# Finding the biaxial strain in the (0001) plane that gives LiAlPI (P6_3mc) a desired density

This section seeks the biaxial strain in the (0001) plane at which LiAlPI (P6_3mc) attains a density of 3.228 g/cm³, to within 0.010 g/cm³, using PBEsol as implemented in VASP 6.6.1. Calculations are available only at -2, -1, 0, +1 and +2 %, so the answer can be given only in terms of these settings.

The first setting tried is -1 %, which gives 3.170 g/cm³.

The value obtained so far is too low, and since stretching a crystal usually lowers its density, the next run was placed at -2 %, which gave 3.224 g/cm³. Since this agrees with the target of 3.228 g/cm³ within the tolerance, no further runs are needed.